For ZnCdO2 (P3m1), the aim is a volume per atom of 14.002 Å³, within 0.010 Å³, and the biaxial strain in the (10-10) plane needed for it is sought through calculations with PBEsol in VASP. Runs could be performed at -0.75, 0, +0.75 and +1.5 % and at no other settings.

To begin with, a run at 0 % gives 13.938 Å³. Here the value was too low, and stretching a crystal usually gives it more volume. The next setting chosen on that basis was +1.5 %, giving 14.075 Å³. Drawing a straight line through the last two results puts the target near +0.70 %, so the next run is at +0.75 %, the closest setting available. It gives 14.007 Å³. That result is within the tolerance, and no further runs were needed.